The aim is to find the biaxial strain in the (0001) plane at which Al2SbP (R3m) has a minimum direct gap of 0.287 eV to within 0.008 eV, using PBE in GPAW. Only -2, -1, 0, +1 and +2 % can be used as settings for the runs.

The first run, at 0 %, gives 0.378 eV. The value is above the target. With only one point the direction is unclear, so a second run at -2 % was made, giving 0.446 eV. A straight line through the last two runs reaches the target at about +2.7 %. The nearest available setting is +2 %, which gives 0.291 eV. This is close enough to 0.287 eV, and the search ends after three runs.